**Screening crystals of three elements by minimum direct gap**

The question is which of 10 crystals of three elements has a minimum direct gap of 2.376 eV, within 0.070 eV. The minimum direct gap is calculated with r2SCAN+rVV10 in VASP, one candidate at a time. The geometries are taken from an earlier relaxation carried out with PBEsol. Already known for all of them, the mean atomic mass is shown in the following table.

```
candidate  structure  mean atomic mass (u)
AlGa5As6        P3m1                    69
LaN3O6           R3m                    28
SICl             R-3                    65
TaAlO4          Cmmm                    45
Mg4HgS5          R3m                    46
Ga2AsP           R3m                    61
ZnHgS2           R3m                    83
HfGeO3          I4/m                    60
SrCd2P2        P-3m1                    75
ScAsO4      I4_1/amd                    31
```

Among crystals of three elements, a higher mean atomic mass has generally gone together with a smaller minimum direct gap in earlier results, which helps to decide which candidate to try.

The calculation for HfGeO3, the first candidate, yields a minimum direct gap of 2.239 eV. Since the result lies below the target, the next candidate should have a lower mean atomic mass. The crystal Mg4HgS5, with 46 u, gives 1.716 eV. The rule of thumb fails for Mg4HgS5, whose result lies further from the target than before. Evidently the mean atomic mass is not the only factor, and the search proceeds. To bring the result up, a crystal with a lower mean atomic mass is needed, and ScAsO4, with a mean atomic mass of 31 u, gives 4.325 eV. A straight line through the last two results puts the target at a mean atomic mass of about 42 u. Of the candidates left, TaAlO4 comes nearest, at 45 u, and gives 2.332 eV. With this the result falls inside the tolerance, which identifies the crystal that was looked for.